# Tuning the band gap of GaAs (zinc blende) through the pressure

Using PBEsol in Quantum ESPRESSO, we seek the pressure for which the band gap of GaAs (zinc blende) comes to 0.78 eV, allowing a tolerance of 0.04 eV. Runs were possible at 0, 2, 4 and 8 GPa and at no other settings, which limits the question to these points.

Starting at 0 GPa, the calculation returns 0.41 eV. With the first run at a limit of the range and its value too low, the search could move in one direction only. It turned next to 4 GPa, and the result was 0.80 eV.

The result falls within the tolerance, which ends the search after two runs. Interpolated between the calculated settings, the point giving exactly 0.78 eV lies at about 3.79 GPa.